### Finding the right number of layers for the minimum direct gap of GeSe (Pnma)

Which number of layers puts the minimum direct gap of GeSe (Pnma) at 1.57 eV, allowing 0.01 eV either way? Runs with HSE06@PBE in GPAW provide the answer. These calculations start from structures relaxed with rVV10. Runs were possible at a fixed set of values, namely 1, 2, 3 and 4 layers.

A first run at 4 layers returns 1.50 eV. The first run sat at one end of the range of settings, and its result came out too low. That leaves settings on one side only. The next run, at 3 layers, gives 1.53 eV.

The step helped, but it fell short. We go further, to 2 layers. There the value is 1.57 eV. It lies within the tolerance of the target. No further run is needed.